### Finding a given formation energy among crystals that contain zinc

Goal: a formation energy of -0.36 eV/atom, within 0.07 eV/atom, among 15 crystals that contain zinc. Method PBEsol+D3, program SIESTA, one crystal per run.

Candidates with their volume per atom, as calculated before:

| candidate | structure | volume per atom (Å³) |
|---|---|---|
| Zn2TeSe | Pmn2_1 | 25.1 |
| ZnGeBr6 | R3 | 26.6 |
| Zn2SeS | P3m1 | 20.8 |
| Zn5Te4Se | I-4 | 26.8 |
| MgZn3Se2S2 | P3m1 | 21.1 |
| ZnCdSi2As4 | I-4 | 22.4 |
| Ca2ZnN2 | I4/mmm | 15.3 |
| Zn3Te2Se | P3m1 | 26.1 |
| K2Zn6O7 | P4_2/mnm | 12.8 |
| Zn4Ge2SnPbAs8 | C2 | 23.7 |
| ZnCd3SeS3 | R3m | 23.2 |
| MgZnO2 | R-3m | 9.4 |
| ZnSnO3 | R32 | 11.4 |
| Mg3Zn3SeO5 | R32 | 12.9 |
| MgZn7O8 | R3m | 11.6 |

Earlier results for crystals that contain zinc show that a larger volume per atom mostly goes with a higher formation energy. This guides the choice of candidates here.

Start with Ca2ZnN2: -1.07 eV/atom.

This is too low, so the next candidate has a larger volume per atom: MgZn3Se2S2, with 21.1 Å³. It gives -0.90 eV/atom.

To bring the result up, Zn3Te2Se is calculated next, with a larger volume per atom of 26.1 Å³. It gives -0.30 eV/atom.

This is the crystal sought. Search closed.